Calculations with LAK in VASP were used to locate the share of La replaced by Zr at which the lattice parameter c of LaSi (Cmcm) came to 6.619 Å, within 0.006 Å. Only the settings 0, 6.25, 12.5 and 25 % were available for the calculations.

We started at 12.5 % and obtained 6.602 Å.

As the value lay below the target and its dependence on the setting was not yet known, a second point at 6.25 % was calculated. It gave 6.631 Å.

The results for 6.25 % and 12.5 %, adjacent among the available settings, enclosed the target of 6.619 Å, but both missed the tolerance. With 6.631 Å, 6.25 % was the closer of the two. A linear estimate between them located the target near 8.8 %.